The question addressed here is at which strain along [11-20] under uniaxial stress the transverse strain of Al4Se3S (P3m1) reaches -0.12 %, within 0.02 %. It is answered by PBE+D3(BJ) calculations in the unnamed code. Within the present scheme, calculations are possible exclusively at -1, -0.5, +0.5 and +1 %.

Starting at +1 %, the calculation returns -0.23 %.

The current value is too low. It is known that a crystal that is stretched in one direction usually shrinks across it. The search therefore moves to +0.5 %, which yields -0.11 %.

This value meets the target of -0.12 % within the tolerance, and no further run is needed.

From interpolation between the calculated points, a value of exactly -0.12 % corresponds to about +0.542 %.